Using PBEsol in Quantum ESPRESSO, we looked for the share of Ga replaced by Hg at which the maximum gap near the Fermi level of Ga2O3 (C2/m) comes to 2.2 eV, allowing a deviation of 0.1 eV. Calculations are available only at 0, 8.33, 12.5 and 25 %, so the answer is limited to these settings.

We started at 12.5 %, which gives 1.3 eV.

This is too low, and since one run does not show which way to go, we made a second run at 25 %, which gives 1.0 eV.

The value moved away from the target, and the next run was therefore at 8.33 %, on the opposite side. It gives 1.5 eV.

The last step helped but did not go far enough, so 0 %, further along, came next and gave 2.2 eV.

The result falls within the tolerance, so no further runs are needed. In total the search took four runs.